### Screening crystals that contain barium by formation energy

Among 10 crystals that contain barium, one with a formation energy of -2.2288 eV/atom (tolerance 0.0800 eV/atom) is sought. Each candidate is calculated separately, PBEsol in VASP 6.6.1.

The candidates and their mean nearest-neighbour distances, as found in earlier calculations, are as follows.

```
candidate,structure,mean nearest-neighbour distance (Å)
Ba2Mg4SbAs3,Cm,2.834
BaSiO3,Amm2,1.863
Ba2SrTiMoO8,R3m,1.950
BaGaBH2O3,P6_3/m,1.660
BaMgC2O6,R-3m,1.529
Ba3SrNb2O9,P6_3/mmc,2.152
Ba2CaBiN,P4/mmm,2.831
BaPdTe,I4_1md,2.944
BaSrGe2S6,P-6m2,2.575
Ba2ZrRuO6,P4/mmm,2.189
```

Among crystals that contain barium, a larger mean nearest-neighbour distance has mostly gone with a higher formation energy in earlier results. The search uses this to pick candidates.

Starting with BaGaBH2O3: -1.7788 eV/atom. Too high. BaMgC2O6, whose mean nearest-neighbour distance is 1.529 Å, is smaller in mean nearest-neighbour distance and gives -2.2526 eV/atom. That is within the tolerance around the target of -2.2288 eV/atom, so this crystal is the answer. The search took two runs.